Sought: the biaxial strain in the (001) plane at which Ti3PdSi4 (Pm) has a density of 5.18 g/cm³, within 0.01 g/cm³. Calculated with PBEsol in CP2K 2026.2. The available settings are limited to -2, -1, 0, +1 and +2 %.

Starting at 0 % gives 5.15 g/cm³. The current value is too low. It is known that stretching a crystal usually lowers its density. The next setting is therefore −2 %, giving 5.20 g/cm³.

By a straight line through the last two runs, the target lies near −1.2 %. At −1 %, the nearest available setting, the result is 5.18 g/cm³. That is close enough to the target, so the search stops here.